The aim of this part of the work was to locate the strain along [001] under uniaxial stress for which the uniaxial stress of FeCoNi2 (Pmm2) equals 1.7 GPa within a tolerance of 0.2 GPa. The calculations were carried out with optB86b-vdW in VASP 6.6.1. Since runs are possible only at -1, -0.5, +0.5 and +1 %, the answer is restricted to these values.

We began at +0.5 %, where the calculation yields 1.1 GPa. It is known that more stretching needs more tensile stress. As the current result was too low, this pointed to +1 % as the next setting, and the run there gave 2.1 GPa. The search closed without success. Of the two adjacent settings +0.5 % and +1 %, whose results enclose the target of 1.7 GPa, +1 % comes nearer with 2.1 GPa, but still lies outside the tolerance, as does the other. Interpolating linearly between them gives about +0.80 % for the target.